Our goal is a minimum direct gap of 1.5 eV, within 0.1 eV, and the candidates are 9 crystals that contain rubidium. Each is calculated separately with LAK using VASP.

The formation energy of every candidate is already known from earlier calculations, as the following table shows.

```
candidate            formation energy (eV/atom)
RbK2ScCl6 (Fm-3m)                         -2.33
CsRbSn2Br6 (P4/mmm)                       -1.45
CsRbPb2Br6 (P4/mmm)                       -1.62
RbSe3Br (R3m)                             -0.50
RbK2SbCl6 (Fm-3m)                         -1.70
RbK2BiCl6 (Fm-3m)                         -1.77
RbBrO3 (R3m)                              -0.82
RbBr (rock salt)                          -2.13
RbCl (rock salt)                          -2.30
```

Since earlier results for crystals that contain rubidium show that a higher formation energy mostly goes with a smaller minimum direct gap, the formation energy of each candidate serves as a guide in choosing which one to try. Taking RbCl first, we obtain 5.5 eV. Being above the target, the result points toward a higher formation energy, so we calculate RbBrO3 (-0.82 eV/atom) and find 4.3 eV. Since the value lies above the target, we turn to a crystal with a higher formation energy, namely RbSe3Br with -0.50 eV/atom, and obtain 1.5 eV. Because this result meets the target of 1.5 eV within the tolerance, this crystal is the one the search was after.